Finding the pressure that gives Al2O3 (R-3c) a chosen band gap

At which pressure does the band gap of Al2O3 (R-3c) reach 8.30 eV, within 0.04 eV? Calculations with HSE06@PBE in GPAW 26.7.0 answer this. Structural relaxation had been done earlier, with PBEsol. Runs are possible at 0, 2, 4 and 8 GPa, and not at any setting in between.

At 0 GPa, the first run yields 7.98 eV. The search began at the edge of the available settings, where the result came out too low. This leaves one direction open, and the run with 4 GPa gives 8.19 eV. Drawing a straight line through the two latest points puts the target at roughly 6.1 GPa. At 8 GPa, the nearest available setting, the result is 8.38 eV. The search ends without a match. The target, 8.30 eV, lies between the results of the neighbouring settings 4 GPa and 8 GPa, and both miss it by more than the tolerance. The nearest is 8 GPa at 8.38 eV, and linear interpolation places the target near 6.3 GPa.